My aim was a crystal with a shear modulus of 52.88 GPa, within 4.00 GPa, chosen from 10 crystals that contain scandium. I calculated each candidate's shear modulus in turn with PET-OMat-S in UPET. Earlier calculations already give the formation energy of each candidate, and I have collected them in the table below.

```
candidate	formation energy (eV/atom)
Sc6InSnC2 (Fm-3m)	-0.7653
ScPd3 (Cu3Au type)	-0.8491
Y6ScInN8 (C2/m)	-1.5360
KScGa8 (C2/m)	-0.1837
Y3Sc3AlN7 (R3m)	-1.6878
ScAlGa2N4 (P-42m)	-0.9632
Li2ScTaRh4 (R-3m)	-0.5872
ScCuSe2 (I-42d)	-0.9701
La2Sc2InN5 (C2/m)	-1.1831
Sc6InN7 (R-3m)	-1.6400
```

Among crystals that contain scandium, earlier results suggest that a higher formation energy mostly goes with a lower shear modulus. That gave me a way to choose.

I started with Y3Sc3AlN7, which gives 113.46 GPa.

Since the value is too high, I chose ScAlGa2N4, with a formation energy of -0.9632 eV/atom, which is higher. The result is 75.98 GPa.

A linear estimate points to a formation energy of roughly -0.5166 eV/atom. Among the remaining crystals, Li2ScTaRh4 is closest at -0.5872 eV/atom, and its result is 52.02 GPa.

So this is the crystal the search was meant to find.